## Adjusting the density of Ca (fcc) by varying the pressure

Here the aim is to adjust the pressure until the density of Ca (fcc) comes within 0.030 g/cm³ of 1.699 g/cm³. Each run is a calculation with PBEsol in VASP 6.6.1. The available settings are limited to 0, 1.5, 3 and 6 GPa, and the answer must be sought among these.

A first calculation is made at 0 GPa. The result is 1.639 g/cm³. The current value is too low. From physics we expect the following: pressure raises the density. Following this, we continue with 3 GPa and obtain 1.882 g/cm³.

The target lies between the results at 0 GPa and 3 GPa, so we next try 1.5 GPa, which lies between them. It gives 1.767 g/cm³. The search ends without a setting that meets the tolerance. The target of 1.699 g/cm³ lies between the results for 0 GPa and 1.5 GPa, which are neighbouring settings, but neither result is close enough. The closer of the two is 0 GPa, with 1.639 g/cm³. A straight line between the two results reaches the target at about 0.7 GPa.